### Matching a target maximum zone-centre phonon frequency without LO shift within a set of crystals of three elements

We want to find, among 9 crystals of three elements, one whose maximum zone-centre phonon frequency without LO shift is 308 cm⁻¹ to within 20 cm⁻¹. Each candidate is calculated in turn with PBEsol in GPAW. For guidance, the table below gives the known mean atomic mass of each candidate.

<table>
<tr><th>candidate</th><th>structure</th><th>mean atomic mass (u)</th></tr>
<tr><td>NaAsF4</td><td>Cmcm</td><td>29.0</td></tr>
<tr><td>Hf2TiC3</td><td>P-3m1</td><td>73.5</td></tr>
<tr><td>CdPbAs2</td><td>I-42d</td><td>117.4</td></tr>
<tr><td>MgHg2Te3</td><td>I-4m2</td><td>134.7</td></tr>
<tr><td>InAlSb2</td><td>Pmn2_1</td><td>96.3</td></tr>
<tr><td>Mg3Te2Se</td><td>P-6m2</td><td>67.8</td></tr>
<tr><td>Ti2SiGe</td><td>Pmmm</td><td>49.1</td></tr>
<tr><td>CaAl2S4</td><td>spinel</td><td>31.8</td></tr>
<tr><td>MgHg2S3</td><td>I-4m2</td><td>86.9</td></tr>
</table>

Since earlier results for crystals of three elements show that those with a higher mean atomic mass mostly have a lower maximum zone-centre phonon frequency without LO shift, we let the mean atomic mass guide which candidate comes next.

The first candidate is Ti2SiGe, and its maximum zone-centre phonon frequency without LO shift comes out as 368 cm⁻¹. The target lies below this value. The next crystal should have a higher mean atomic mass, and Mg3Te2Se, at 67.8 u, is chosen. Its result is 320 cm⁻¹. Since the result agrees with the target value, 308 cm⁻¹, within the tolerance, this is the crystal we wanted.